This search looks for the share of As replaced by P that gives InAs (zinc blende) a band gap of 0.38 eV, allowing 0.05 eV. All runs are done in VASP 6.6.1 with r2SCAN+D3(BJ). Only the settings 0, 25, 50, 75 and 100 % are accessible to the calculations.

Run 1 is made at 50 %. Result: 0.60 eV. The result exceeds the target, and one run gives no direction. The second run, at 25 %, yields 0.38 eV. That lies within the tolerance, so no further run is needed. Total: two runs.